The aim is to find, among 11 crystals of space group I4/mmm, a crystal whose volume per atom is 16.609 Å³ to within 0.400 Å³. The volume per atom was computed with PBEsol in GPAW 26.7.0, one candidate at a time.

The table below lists the mean atomic mass of each candidate, which is already known.

```
candidate,mean atomic mass (u)
Sr2TiN2Cl2,46.0
Al3Sn,49.9
SnPb2SeS2,112.7
InCd2PO2,67.1
Zr2Cd,98.3
ZrPb3,178.2
Ba2ZnN2,73.6
Al2Ga,41.2
AlAu2,140.3
Ag5Cl4F,70.0
Ti3VC4,30.3
```

For crystals of space group I4/mmm, earlier results indicate that the volume per atom is mostly larger where the mean atomic mass is higher. The choice of candidates follows this trend. A first calculation for Ag5Cl4F gives 20.440 Å³. This is too high, so the next candidate should have a lower mean atomic mass. We chose Ti3VC4, with a mean atomic mass of 30.3 u, which gives 9.618 Å³. From the last two results, a straight line suggests a mean atomic mass of about 55.9 u. The nearest candidate still available is Al3Sn, with 49.9 u, and its result is 19.043 Å³. The linear estimate based on the last two results is a mean atomic mass of about 44.8 u. We therefore calculated Sr2TiN2Cl2, whose mean atomic mass of 46.0 u is the closest among those left, and obtained 17.790 Å³. This is above the target, so we turned to Al2Ga, whose mean atomic mass of 41.2 u is lower. Its result is 16.641 Å³. That matches the target of 16.609 Å³, so this is the crystal sought, found after five runs.